Out of 9 crystals of space group I4/mmm, we want one whose density comes to 6.5 g/cm³, with a tolerance of 0.2 g/cm³. The density is computed with rev-vdW-DF2 in VASP, one candidate after another.

The table below lists the mean atomic mass of each candidate, which is already known.

| candidate | mean atomic mass (u) |
|---|---|
| WSi2 | 80.0 |
| Ge2C | 52.4 |
| AgF | 63.4 |
| TaNi2 | 99.4 |
| NiO | 37.3 |
| MnPb2N2 | 99.5 |
| LaNi2Si2 | 62.5 |
| PbSe | 143.1 |
| WGe2 | 109.7 |

Within crystals of space group I4/mmm, earlier results link the two properties. Crystals with a higher mean atomic mass mostly have a higher density, and we pick the next candidate with this in mind.

The first candidate is MnPb2N2, and its density comes out as 8.6 g/cm³. That is too high, so we move to a crystal with a lower mean atomic mass: LaNi2Si2, at 62.5 u. It gives 6.4 g/cm³. Its value is close enough to 6.5 g/cm³, which makes it the crystal we wanted. The search took two runs.